Which of 12 crystals that contain lanthanum has a volume per atom of 29.14 Å³, within 0.50 Å³? We calculate the volume per atom with PBE in VASP 6.6.1, one candidate at a time. The mean atomic mass is known for all candidates. The table collects it.

| candidate | mean atomic mass (u) |
|---|---|
| La2S2O (Pnma) | 72 |
| LaIn2BO6 (R32) | 48 |
| La3Ni13B2 (P6/mmm) | 67 |
| LaIn2Ni (Cmcm) | 107 |
| LaAsSe3 (P2_1/m) | 90 |
| La2CoNi2 (Cmce) | 91 |
| La2MoSbTe2 (P-4m2) | 125 |
| LaAl2B (P6_222) | 51 |
| La2TaNbN4 (P-6m2) | 76 |
| La2ScFeO6 (R-3) | 47 |
| La2AlGaO6 (P4/mmm) | 47 |
| LaNiPdGe2 (P4/nmm) | 90 |

For crystals that contain lanthanum, earlier results link a higher mean atomic mass to a larger volume per atom in most cases. We let this steer the search.

1. Our first choice, La3Ni13B2, yields 13.48 Å³.
2. We need a higher value, so we choose La2MoSbTe2, with a higher mean atomic mass of 125 u. Its result is 29.41 Å³.

The search ends at La2MoSbTe2: it gives 29.41 Å³, close enough to 29.14 Å³.